Which pressure gives CsF (rock salt) a volume per atom of 24.9 Å³, to within 0.2 Å³? This is determined by calculations with PET-MAD-S 1.6+D3(BJ) in UPET 0.3.1. Only the settings 0, 2, 4 and 6 GPa are available for runs.

The search begins at 0 GPa, which gives 26.8 Å³. Pressure lowers the volume per atom. With the value too high, 2 GPa is the next setting, and it yields 25.0 Å³. That meets the target of 24.9 Å³. Search complete.